### Tuning the electron affinity of GeO2 (rutile) by thickness of a film with (100) faces

Target: electron affinity of GeO2 (rutile) equal to 5.95 eV ± 0.01 eV, varying the thickness of a film with (100) faces. Method: r2SCAN, run in VASP. Calculations are available only at the following settings: 4.4, 6.6, 8.9 and 11.1 Å.

Starting at 11.1 Å, the result is 6.01 eV. With 8.9 Å, the next run gives 5.95 eV. This setting was chosen because the first run, made at the outermost available setting, gave a value above the target, which leaves settings on one side only. The deviation from 5.95 eV is within the tolerance. The search is complete after two runs.